Matching a prescribed minimum direct gap within a set of crystals that contain indium

Which of 15 crystals that contain indium has a minimum direct gap of 1.02 eV, within 0.09 eV, is settled here by calculating the candidates one after another with PBEsol in FLEUR MaX-R8.1. The crystal structures had been relaxed beforehand with LDA.

The following table gives the known mean atomic mass of every candidate.

```
candidate	structure	mean atomic mass (u)
GaInN2	P3m1	53.14
GaIn2BiO6	R3	60.43
ScInCu2O4	P-3m1	43.86
In3BN4	P3m1	51.41
Sc3In2N5	Immm	43.45
Ga2InAs2P	P3m1	72.51
Y6ScInN8	C2/m	50.33
GaInN2	P-4m2	53.14
Sc4InN5	R-3m	36.47
Sc3AlIn2N6	C2/m	39.63
AlGaIn2O6	R3	42.23
GaInP2	P-4m2	61.62
ScInO3	P6_3/mmc	41.55
ScInN2	P3m1	46.95
In2AsP	P-4m2	83.88
```

Within crystals that contain indium, earlier results show that the minimum direct gap is mostly smaller where the mean atomic mass is higher. This tendency guides the selection.

Starting with Ga2InAs2P, the calculation gives 0.18 eV. To bring the value up, the next candidate is GaInP2, whose mean atomic mass is lower at 61.62 u. The result is 1.03 eV. Since the result is close enough to the target of 1.02 eV, this is the crystal sought, found after two runs.